To find the biaxial strain in the (001) plane for which the volume per atom of CuAgS (Cmcm) equals 18.317 Å³ within 0.030 Å³, we run a series of r2SCAN calculations in VASP. The calculations are limited to a fixed set of settings, namely -3, -2, -1 and 0 %.

A first calculation at −3 % yields 17.709 Å³. So far the value is too low. Since stretching a crystal usually gives it more volume, the next run moves to the side that this points to, with −1 %, and gives 18.160 Å³. A linear estimate through the two most recent results points to about −0.3 %. At 0 %, the nearest setting available, we get 18.324 Å³. With the result inside the tolerance around the target of 18.317 Å³, the search is complete.